Finding the biaxial strain in the (10-10) plane that gives Si3Ge3N8 (R3) the wanted minimum direct gap

Question: at which biaxial strain in the (10-10) plane does Si3Ge3N8 (R3) reach a minimum direct gap of 3.071 eV, to within 0.030 eV? The answer comes from PBE calculations run in GPAW 26.7.0. We only have calculations at -1.2, 0, +1.2 and +2.4 %, so those are the settings to choose from.

The first run, at 0 %, gives 2.941 eV. Too low so far. To see which way the value moves, we add a run at -1.2 %, which gives 3.071 eV. That result is within the tolerance, which ends the search.